Task: find the biaxial strain in the (001) plane at which La4Mn3FeSi4 (Pmm2) has a density of 6.30 g/cm³ (tolerance 0.01 g/cm³). Calculations are run with PBEsol in Quantum ESPRESSO. No settings other than -3, -1.5, 0, +1.5 and +3 % can be run.

The search begins at 0 %, which gives 6.25 g/cm³.

Result so far: too low. It is known that stretching a crystal usually lowers its density. Accordingly, −1.5 % was run next and gave 6.30 g/cm³.

The result lies within the tolerance of the target, so the search was ended after two runs.